Which of 12 crystals that contain oxygen has a transverse speed of sound of 3.03 km/s within 0.09 km/s? The transverse speed of sound is calculated with MACE-MPA-0 in MACE, one candidate at a time. The known mean atomic mass of the candidates is as follows:

| candidate | mean atomic mass (u) |
|---|---|
| CaMgSn2O6 (R3) | 39.8 |
| Hf8O13 (R-3) | 77.9 |
| Y2O3 (P2_1/m) | 45.2 |
| Na4GeO3 (Cc) | 26.6 |
| KLaHf2O6 (Fm-3m) | 63.1 |
| BaZn3Pb2O6 (C2) | 70.3 |
| Ba2ZnHgO4 (P2) | 75.6 |
| MgZn4Cd3O8 (Pm) | 46.9 |
| Sc2ZnO4 (spinel) | 31.3 |
| Ca2TaAlO6 (P4/mmm) | 38.4 |
| HfV2O6 (P-3m1) | 41.8 |
| ZrHfGeSnO8 (Pmmm) | 49.1 |

Earlier results for crystals that contain oxygen show that those with a higher mean atomic mass mostly have a lower transverse speed of sound, which guides the choice.

The first candidate, Y2O3, gives 2.59 km/s.

The value falls short of the target, so Ca2TaAlO6, with a lower mean atomic mass of 38.4 u, comes next and gives 4.26 km/s.

A linear estimate from the last two results places the target at a mean atomic mass of about 43.4 u. The closest remaining candidate is HfV2O6, at 41.8 u, which gives 3.32 km/s.

The search ended with no match. The guiding rule and the results so far place the mean atomic mass of the wanted crystal between 41.8 u and 45.2 u. No untried candidate lies in this interval. Closest result: HfV2O6, with 3.32 km/s.